### Screening crystals of four elements for effective hole mass

To find which of 9 crystals of four elements has an effective hole mass of 4.79 mₑ within 0.01 mₑ, candidates are calculated singly with revPBE+D3(BJ) in SIESTA. Below is the band gap of each candidate, taken from earlier calculations.

```
candidate	structure	band gap (eV)
Cd5HgSe3S3	Pm	0.743
ZnCd2Te2Se	P3m1	0.701
MgCd2Te2Se	P3m1	0.775
Li2PNO2	Cmc2_1	6.043
Ga3SbAsP	Imm2	0.451
Cs2SnPbI6	P4/mmm	0.608
SrMgTeSe	R3m	2.201
Cs2GePbI6	P4/m	0.915
Cd5HgTe3S3	Pm	0.476
```

The choice among crystals of four elements is guided by earlier results. Within crystals of four elements, a larger band gap mostly comes with a larger effective hole mass. A first calculation for Ga3SbAsP yields 0.09 mₑ. The target lies above this value, so SrMgTeSe, at a larger band gap of 2.201 eV, is calculated next: 0.43 mₑ. With the value too low, the next candidate is Li2PNO2, with a larger band gap (6.043 eV). It yields 4.79 mₑ. This is the crystal that was looked for, and the search ends.